**The search for a given maximum zone-centre phonon frequency without LO shift among crystals of space group F-43m that contain oxygen**

Calculations with MACE-MPA-0 in MACE 0.3.16 are used to find, among 14 crystals of space group F-43m that contain oxygen, a crystal with a maximum zone-centre phonon frequency without LO shift of 762.5 cm⁻¹, within 20.0 cm⁻¹. The candidates are treated one at a time.

Earlier calculations provide the volume per atom for every candidate. These values are collected below.

<table>
<tr><th>candidate</th><th>volume per atom (Å³)</th></tr>
<tr><td>MgZn4O8</td><td>12.3</td></tr>
<tr><td>SiGeO4</td><td>19.2</td></tr>
<tr><td>MgTi4CoO8</td><td>11.2</td></tr>
<tr><td>BaNaZrNbO6</td><td>14.2</td></tr>
<tr><td>KBaHfNbO6</td><td>14.1</td></tr>
<tr><td>Sc4ZnCdO8</td><td>12.8</td></tr>
<tr><td>CaLiHfNbO6</td><td>13.3</td></tr>
<tr><td>KLaRuSnO6</td><td>13.2</td></tr>
<tr><td>K2MgZrO4</td><td>22.9</td></tr>
<tr><td>ZnCuRh4O8</td><td>11.5</td></tr>
<tr><td>HfGeO4</td><td>25.6</td></tr>
<tr><td>TiCO4</td><td>16.5</td></tr>
<tr><td>Zn4TeO7</td><td>13.8</td></tr>
<tr><td>KLaTiBiO6</td><td>14.1</td></tr>
</table>

In selecting candidates, use is made of the observation, based on earlier results for crystals of space group F-43m that contain oxygen, that a larger volume per atom is mostly associated with a higher maximum zone-centre phonon frequency without LO shift.

Starting with MgZn4O8, the calculated maximum zone-centre phonon frequency without LO shift is 513.0 cm⁻¹.

This value is too low, so a crystal with a larger volume per atom is considered next: SiGeO4, whose volume per atom is 19.2 Å³. It gives 1115.0 cm⁻¹.

A linear estimate from the last two results puts the target near a volume per atom of 15.2 Å³. The closest remaining candidate is BaNaZrNbO6 (14.2 Å³), which yields 815.5 cm⁻¹.

A straight line through the last two results places the target at a volume per atom of about 13.3 Å³. Of the remaining candidates, CaLiHfNbO6 comes nearest, with 13.3 Å³, and it gives 903.3 cm⁻¹.

The value obtained for CaLiHfNbO6 moved in the wrong direction, indicating that the volume per atom is not all that governs the result. Since the result exceeds the target, the next candidate is chosen with a smaller volume per atom. This is Sc4ZnCdO8, with a volume per atom of 12.8 Å³, and its calculation yields 621.8 cm⁻¹.

To raise the result, a candidate with a larger volume per atom is selected, namely KLaRuSnO6 (13.2 Å³). It yields 762.9 cm⁻¹.

With this result, the crystal sought has been found, the target of 762.5 cm⁻¹ having been met after six runs.